Finding the pressure at which InTe (I4/mcm) has the wanted lattice parameter c

The question for InTe (I4/mcm) is at which pressure its lattice parameter c reaches 7.2025 Å, within 0.0100 Å. We answer it with PBE calculations in GPAW. The calculations can be done at 0, 2, 4 and 6 GPa and at no other settings.

A first run at 4 GPa yields 7.0185 Å.

Our current value was too low. Physics helps here: pressure usually shortens the lattice parameters. That fixes the side of the next setting, 0 GPa, and the run there gave 7.1983 Å. This result is inside the tolerance, so the search is complete.